For Sr2PdO3 (Immm), the biaxial strain in the (100) plane required for a density of 5.95 g/cm³ within 0.01 g/cm³ is located by successive MACE-MPA-0 runs in MACE 0.3.16. Calculations are available only at the following settings: -1.5, -0.75, 0, +0.75 and +1.5 %.

The first run, at 0 %, gives 5.84 g/cm³.
The current value is too low. Since stretching a crystal usually lowers its density, the next run uses -0.75 % and gives 5.90 g/cm³.
Taking the last two results as linear gives about -1.37 % for the target. The nearest available setting is -1.5 %, with 5.95 g/cm³.
With this result inside the tolerance, the search concludes after three runs.

All runs described above are listed below in the order performed.

```
strain (%),density (g/cm³)
0,5.84
-0.75,5.90
-1.5,5.95
```